The task is to find the biaxial strain in the (0001) plane at which the density of CuSe (P6_3/mmc) reaches 5.95 g/cm³, within 0.02 g/cm³. This is determined by calculations with LDA in CP2K 2026.2. Runs are limited to -2.4, -1.2, 0, +1.2 and +2.4 %.

Run 1 at +1.2 % gives 6.07 g/cm³.

So far the value is too high. It is known that stretching a crystal usually lowers its density. The next setting is therefore +2.4 %, which gives 5.96 g/cm³. This is within the tolerance, and the search ends.